**Finding the biaxial strain in the (001) plane at which AlInSbAs (Pmm2) reaches a chosen density**

The aim is a density of 4.60 g/cm³ for AlInSbAs (Pmm2), within 0.01 g/cm³, by changing the biaxial strain in the (001) plane. Each setting was calculated with PBE, using CP2K. One thing to be aware of is that the setting cannot be varied freely. Runs are possible at -1.2, 0, +1.2 and +2.4 % and at no other values.

A first run at +1.2 % gives 4.65 g/cm³. The current result is too high, and stretching a crystal usually lowers its density. Putting those two together, the next setting to try was +2.4 %. It gave 4.60 g/cm³. That is close enough to 4.60 g/cm³, so no further runs were needed.